Finding the biaxial strain in the (11-20) plane that gives ScInCdO4 (R3m) a desired mean nearest-neighbour distance

At which biaxial strain in the (11-20) plane does the mean nearest-neighbour distance of ScInCdO4 (R3m) come to 2.0957 Å, within 0.0010 Å? We settle this by calculations with PET-OMAD-S in UPET. Calculations are available only at the following settings: -3, -2, -1 and 0 %.

Starting at 0 %, the result is 2.1079 Å. With the result too high, we can rely on a simple physical fact: stretching a crystal usually moves its atoms apart. The setting that this suggests next is −1 %, and it gives 2.1019 Å. Following a straight line through the previous two results leads to about −2.0 %, so the next run is at −2 %. It gives 2.0953 Å. This is within the tolerance, so the search ends here after three runs.